At which share of Cu replaced by Au does the volume per atom of CsZrCuN2 (P-4m2) come to 19.9 Å³, within 0.1 Å³? The question was answered with PBEsol calculations carried out in Quantum ESPRESSO 7.5. Runs are available at 0, 33.3, 66.7 and 100 % and at no other settings, which means the setting in question can only be one of these.

A first calculation at 100 % yields 21.3 Å³. With the first run placed at an extreme setting and its result too high, the remaining choices all lay on one side of it. The search therefore continued with 33.3 %, and the result there was 19.9 Å³. This lies within the tolerance, so the search ends here after two runs.